**Finding a crystal with a given net spin moment per atom among crystals of space group P4/mmm**

The task is to find, among 16 crystals of space group P4/mmm, a crystal with a net spin moment per atom of 0.75 μB. The tolerance is 0.06 μB. The calculations use PBE in GPAW, one candidate at a time. The density of states near the Fermi level of every candidate is known from earlier calculations. It is shown below.

```
candidate  DOS within 0.2 eV of the Fermi level (states/eV per atom)
Sr2ZrRuO6                                                       0.23
HfVGe2                                                          0.89
MnNi6Pt                                                         1.47
ScTi2AlO6                                                       0.60
CoNiPd2                                                         1.52
Zn2Fe3Ni5                                                       0.59
Mn6ZnGe                                                         1.22
FeNiO2                                                          0.93
NbFePb2O6                                                       0.26
Fe2NiRu                                                         1.67
NbFeSn2O6                                                       0.30
MnFe6Pt                                                         0.92
BaCoCO2                                                         0.70
NaNb2FeO6                                                       0.60
TiNbPb2O6                                                       0.26
Fe2PdRu                                                         1.09
```

Among crystals of space group P4/mmm, a higher density of states near the Fermi level mostly goes with a larger net spin moment per atom. Earlier results show this. We use it to choose the next candidate.

MnFe6Pt is the first candidate. It gives a net spin moment per atom of 2.26 μB. The result is too high. The search moves to a lower density of states near the Fermi level. The next candidate is Sr2ZrRuO6, at 0.23 states/eV per atom. It yields 0.20 μB. A linear estimate suggests a density of states near the Fermi level of about 0.41 states/eV per atom. No remaining candidate is closer to this than NbFeSn2O6, at 0.30 states/eV per atom. The calculation gives 0.37 μB. This result is too low. A crystal with a higher density of states near the Fermi level is tried next. That is Zn2Fe3Ni5, with a density of states near the Fermi level of 0.59 states/eV per atom. It gives 1.02 μB. The guiding rule and the results so far point to a density of states near the Fermi level between 0.30 states/eV per atom and 0.59 states/eV per atom. Among the untried candidates, none falls in this interval. The search therefore ends here. Of all the results, Zn2Fe3Ni5's value of 1.02 μB came closest.